**Searching point defects in crystals that contain zinc for a target maximum gap near the Fermi level**

Which of 11 point defects in crystals that contain zinc has a maximum gap near the Fermi level of 1.64 eV, within 0.06 eV? Candidates are calculated one at a time with r2SCAN using the unnamed plane-wave code.

For reference, the table gives the distance to the site's neighbours of all candidates. The numbers are from earlier calculations.

```
candidate   crystal structure                             defect  mean distance to neighbours (Å)
Sr2ZnBiP               P2_1/m         Ge-doped, cell of 30 atoms                           2.4607
MgZn4Te5                  R3m         Sb-doped, cell of 30 atoms                           2.5966
CaZnC2O6                  R-3         Ga-doped, cell of 40 atoms                           1.8092
MgZnTe2                   R3m         Al-doped, cell of 32 atoms                           2.7180
ZnCd2S3                  Imm2         As-doped, cell of 30 atoms                           2.5114
ZnH2O2                      –  Ni-doped, sheet, cell of 45 atoms                           2.0668
CdZnS2                    R3m         Al-doped, cell of 32 atoms                           2.3251
ZnTe                 wurtzite         Si-doped, cell of 36 atoms                           2.4027
ZnCdTeSe                   Cm                           16.7% Al                           2.6038
ZnCu2SiSe4             Pmn2_1         Cd-doped, cell of 32 atoms                           2.6405
Mg3ZnO4                  P2/m         Cu-doped, cell of 32 atoms                           2.1265
```

Earlier results for point defects in crystals that contain zinc show a trend. Those with a larger distance to the site's neighbours mostly have a smaller maximum gap near the Fermi level. This trend guides the choice of candidates.

1. The first crystal tried is Cu-doped Mg3ZnO4, with a maximum gap near the Fermi level of 1.74 eV.
2. The result is above the target. The next candidate should have a larger distance to the site's neighbours. That is Al-doped CdZnS2, at 2.3251 Å, which gives 1.60 eV.

The result is within the tolerance of the target. This crystal is the answer, found after two runs.